The aim is to find the share of Cu replaced by Au that gives YCu (CsCl type) a longitudinal speed of sound of 4.28 km/s, within 0.08 km/s. This is worked out with a series of calculations using PBEsol in VASP. The possible settings are 0, 33.3, 66.7 and 100 %. Runs at other values are not an option.

To begin with, a run at 66.7 % gives 3.85 km/s. It is too low so far, but one run alone cannot tell us which way to move. A second run at 0 % gives 4.54 km/s. A straight line through the last two runs reaches the target at about 25 %. The nearest available setting is 33.3 %, which gives 4.12 km/s. Neither 0 % nor 33.3 % works. These neighbouring settings give results on either side of the target of 4.28 km/s, but both fall outside the tolerance. The best we can do is 33.3 %, which gives 4.12 km/s, while a straight line between the two results crosses the target at about 21 %.